Adjusting strain along [0001] under uniaxial stress to reach a target density of states near the Fermi level for TaWN2 (P3m1)

Question: at which strain along [0001] under uniaxial stress does the density of states near the Fermi level of TaWN2 (P3m1) reach 0.820 states/eV per atom, within 0.006 states/eV per atom? Answered with PBE calculations in VASP 6.6.1. Only the settings -2, -1, 0, +1 and +2 % are open for runs.

Run 1 at 0 % yields 0.772 states/eV per atom. The value is below the target, and the direction is not yet known. Second run at +1 % gives 0.804 states/eV per atom.

Continuing in the same direction to +2 % gives 0.823 states/eV per atom. That is near enough to 0.820 states/eV per atom, so the search ends after three runs. Between the runs, an interpolation puts exactly 0.820 states/eV per atom at about +1.84 %.